The question is which of 11 crystals of two elements reaches a Fermi velocity of 3.013 ×10⁵ m/s, within 0.400 ×10⁵ m/s. Candidates are calculated one after another using PBE in PySCF. Before these runs, all structures were relaxed using r2SCAN. For guidance, the known mean atomic mass of all candidates:

| candidate | structure | mean atomic mass (u) |
|---|---|---|
| SiSn | rock salt | 73 |
| Pt3Sn | Cu3Au type | 176 |
| BP | WC type | 21 |
| CuRh | Cmmm | 83 |
| AlRh | CsCl type | 65 |
| ZnSe | rock salt | 72 |
| TiSb | rock salt | 85 |
| HfW | P4/mmm | 181 |
| HfW | R-3m | 181 |
| TiSb | zinc blende | 85 |
| TiSb | NiAs type | 85 |

Among crystals of two elements, a higher mean atomic mass has mostly gone with a lower Fermi velocity in earlier results, so that guides which candidate to try.

The first candidate is CuRh. Its Fermi velocity comes out as 3.505 ×10⁵ m/s. Since the value is too high, TiSb (rock salt) is tried next for its higher mean atomic mass of 85 u. It gives 3.532 ×10⁵ m/s. The result for TiSb (rock salt) moved away from the target, against the rule of thumb, so the mean atomic mass is not all that counts. The search goes on. Since the value is too high, Pt3Sn is tried next for its higher mean atomic mass of 176 u. It gives 3.119 ×10⁵ m/s. That matches the target of 3.013 ×10⁵ m/s within the tolerance. Search done after three runs.